Among 13 crystals of space group C2/m, we look for an effective electron mass of 0.329 mₑ, allowing a tolerance of 0.030 mₑ. The effective electron mass is computed with LDA in CP2K 2026.2, one candidate at a time.

The table below lists the band gap of the candidates, as obtained in earlier calculations.

```
candidate	band gap (eV)
TiO2	2.780
GaIn3Cu4O8	0.335
Mg6ZnGeSe8	0.425
CdSnO3	0.469
AlGa2Cu3O6	1.297
NaBiO3	1.063
Sc2Al2InN5	1.079
Y2ScGaN4	0.421
ScInO3	2.907
ScGaO3	3.985
Sc5InN6	0.591
Mg2ZnCl6	4.426
Mg5ZnSe6	0.836
```

The choice of the next candidate follows a tendency seen in earlier results for crystals of space group C2/m, where a larger band gap mostly goes with a larger effective electron mass.

A first calculation for Mg2ZnCl6 yields 0.368 mₑ. This is too high, so a crystal with a smaller band gap comes next: ScGaO3, whose band gap is 3.985 eV. It gives 1.080 mₑ. Contrary to the rule of thumb, ScGaO3 takes the result further from the target. The band gap evidently does not decide alone, and we continue. With the result above the target, we continue with AlGa2Cu3O6, whose band gap is smaller at 1.297 eV. It gives 0.533 mₑ. The value exceeds the target, so we turn to a smaller band gap and calculate Sc5InN6 (0.591 eV), which yields 0.316 mₑ. With this result, the crystal sought has been found, after four runs in total.